The aim here is to find the biaxial strain in the (010) plane at which ZrMo3S8 (Pmm2) has an in-plane stress of −3.2 GPa, give or take 0.6 GPa, using calculations with PBE+D3(BJ) in GPAW. The choice is limited, as the calculations can be carried out only at -2.4, -1.2, +1.2 and +2.4 %.

At −2.4 %, the starting point, the result is −6.3 GPa. Because more stretching needs more tensile stress, a value that is too low points towards −1.2 %. Running that setting yields −3.0 GPa. This falls within the tolerance of the target, and the search ends after two runs.